Calculations with PBEsol in VASP seek the biaxial strain in the (001) plane at which the mean nearest-neighbour distance of MnTe (Cmcm) equals 2.8057 Å, within 0.0030 Å. The possible settings are 0, +1.5, +3 and +4.5 %. Values between them were not calculated.

At 0 %, the first result is 2.7535 Å.

The last result was too low. In general, stretching a crystal usually moves its atoms apart. This led to +1.5 % as the next setting, with a result of 2.7698 Å.

By a linear estimate, the target lies at about +4.8 %. The run is made at +4.5 %, the nearest possible setting. It yields 2.8043 Å.

The value is within the tolerance of the target, so the search stopped.

The runs are collected in the table below. They are listed in the order in which they were carried out.

| strain (%) | mean nearest-neighbour distance (Å) |
|---|---|
| 0 | 2.7535 |
| 1.5 | 2.7698 |
| 4.5 | 2.8043 |